Goal: a minimum direct gap of 2.947 eV for Al3AsP2 (P3m1), within 0.009 eV, by tuning the pressure. Calculations: G0W0@LDA in ABINIT. All geometries come from an earlier relaxation with PBEsol. The settings open to me are 0, 1, 2 and 4 GPa, and nothing else.

First setting tried: 0 GPa. Result: 2.894 eV.
My starting point was already at the end of the range, and the result there was too low. That leaves only one direction to go, so the next run was 2 GPa, which gave 2.994 eV.
By a straight line through the last two results, the target lies at about 1.1 GPa. I ran the nearest setting, 1 GPa, and got 2.945 eV.
Close enough to 2.947 eV. Search done.